## Tuning the band gap of Cd5TeSeS3 (Imm2) by pressure

At which pressure does the band gap of Cd5TeSeS3 (Imm2) equal 1.91 eV, within 0.01 eV? The question is answered by mBJ calculations in VASP 6.6.1. These calculations used structures relaxed in advance with PBE. The admissible settings for a run are limited to 0, 2, 4, 6 and 8 GPa.

The initial run is made at 2 GPa and gives 1.70 eV. The value lies below the target. To establish the direction, a second run is made at 4 GPa, with the result 1.77 eV. Drawing a straight line through the two latest results gives about 8.0 GPa for the target. The run is made at 8 GPa, the nearest available setting, and yields 1.91 eV. This satisfies the tolerance. In total the search comprised three runs.

The following table gives all runs in order of execution.

```
pressure (GPa),band gap (eV)
2,1.70
4,1.77
8,1.91
```